Finding the biaxial strain in the (110) plane at which HfSiO4 (I4_1/amd) reaches a target mean nearest-neighbour distance

I looked for the biaxial strain in the (110) plane that brings the mean nearest-neighbour distance of HfSiO4 (I4_1/amd) to 1.713 Å, within 0.001 Å, using SevenNet-l3i5 in SevenNet 0.13.0 and trying one setting after another. I should add that I can only run the calculations at -2, -1, 0, +1 and +2 % and at nothing in between.

At -1 %, the first calculation came out at 1.717 Å.

Since the value was too high and stretching a crystal usually moves its atoms apart, the sensible next step was -2 %. It gave 1.713 Å. Since this lies within the tolerance, the search was complete after two runs.